At which biaxial strain in the (110) plane does the density of YSc4N5 (I4/m) reach 4.729 g/cm³, within 0.010 g/cm³? We answer this with r2SCAN calculations in the unnamed code. We pick the answer from -2, -1, 0, +1 and +2 %, because those are the only settings we can run.

The first run, at +2 %, gives 4.522 g/cm³. The current value is too low. Physics tells us that stretching a crystal usually lowers its density. On that basis we pick 0 % next and get 4.661 g/cm³. The linear estimate from the last two runs points to about -1.0 %, so we run the nearest setting, -1 %, and get 4.731 g/cm³. With this result inside the tolerance, the search is complete.